**Setting the volume per atom of Si4Ge3Sn (Pm) by biaxial strain in the (100) plane**

The target is a volume per atom of 22.970 Å³ for Si4Ge3Sn (Pm), within 0.060 Å³. I varied the biaxial strain in the (100) plane and calculated each setting with PET-MAD-S 1.6 in UPET. Any run would have to use one of -1.5, -0.75, 0, +0.75 and +1.5 %.

Starting at 0 %, I got 22.704 Å³.

The current value is too low. The relevant fact here is that stretching a crystal usually gives it more volume. Following it, the next setting is +0.75 %. That run gives 22.994 Å³.

This is close enough to 22.970 Å³. The search ends after two runs.